### Strain along [001] under uniaxial stress as a route to a target volume per atom in SnPbTeSe (P4/mmm)

The aim is to find the strain along [001] under uniaxial stress at which SnPbTeSe (P4/mmm) has a volume per atom of 31.6 Å³, within 0.1 Å³. Each run is a PBE calculation in CP2K. A run can be set up at -1.5, 0, +1.5 and +3 %, but not at any other setting.

Starting at 0 %, the calculation gives 32.0 Å³.

The current result is too high, and stretching a crystal usually gives it more volume. The search therefore continues with −1.5 %, which gives 31.6 Å³.

This is within the tolerance. The search is complete.